### Matching the maximum zone-centre phonon frequency without LO shift to a target across crystals of space group R3m

One of 12 crystals of space group R3m is wanted whose maximum zone-centre phonon frequency without LO shift is 392.6 cm⁻¹ within 20.0 cm⁻¹. The maximum zone-centre phonon frequency without LO shift comes from PBE+D3(BJ) runs in VASP, one crystal per run.

The candidates and their volumes per atom, as obtained in earlier calculations:

```
candidate  volume per atom (Å³)
Ga2TeSe                  27.163
HgPbTe2                  37.552
As2Te2O                  21.198
Al4TeSe2S                25.097
ZnSnSe2                  26.883
TaBiC2                   18.520
ZnSiN2                   10.513
NbBiC2                   18.340
Ga4TeSe2S                24.923
WTeS                     20.347
VBiC2                    16.476
Mg2BiBr                  32.399
```

Earlier results for crystals of space group R3m show that those with a larger volume per atom mostly have a lower maximum zone-centre phonon frequency without LO shift. This guides the choice of candidates.

The calculation for Ga2TeSe, the first candidate, yields 287.9 cm⁻¹. Too low, so next comes a crystal with a smaller volume per atom: Ga4TeSe2S, at 24.923 Å³. It gives 309.3 cm⁻¹. From the last two results, a linear estimate puts the target near a volume per atom of 16.204 Å³. The next candidate is therefore VBiC2, with 16.476 Å³. It gives 712.3 cm⁻¹. Too high, so next comes a crystal with a larger volume per atom: WTeS, at 20.347 Å³. It gives 396.1 cm⁻¹. After four runs, WTeS gives 396.1 cm⁻¹, which meets the target.